## Pressure as a control parameter for the lattice parameter c of ZrSiSe4 (P-4m2)

For ZrSiSe4 (P-4m2), the pressure is varied until the lattice parameter c comes within 0.0100 Å of 7.0597 Å, with each setting calculated in UPET at the PET-OMat-S level. Runs are possible at the following settings only: 0, 1, 2 and 4 GPa.

At 0 GPa, a value of 7.1595 Å is obtained in the first run.

The next setting is 1 GPa, since the value so far is too high and pressure usually shortens the lattice parameters. The run with 1 GPa returns 7.0662 Å. With this result inside the tolerance, the search is complete after two runs.